**Finding the biaxial strain in the (10-10) plane that gives SrRu2O6 (P-31m) a chosen strain normal to the plane**

The aim is to find the biaxial strain in the (10-10) plane at which the strain normal to the plane of SrRu2O6 (P-31m) reaches −1.38 %, within 0.10 %. Calculations with PET-MAD-S 1.6 in UPET 0.3.1 answer this. The calculations are available only at the following settings: -1.6, -0.8, +0.8 and +1.6 %.

A first calculation is made at −1.6 %. It yields 1.28 %. The last result was too high. The correction follows from the fact that a crystal that is stretched in a plane usually gets thinner across it. The next run was made at −0.8 %. This gave 0.59 %. Drawing a straight line through the last two points places the target near +1.48 %. At +1.6 %, the nearest setting, the result is −1.38 %. The target was −1.38 %, and this result lies within the tolerance. The search therefore ends.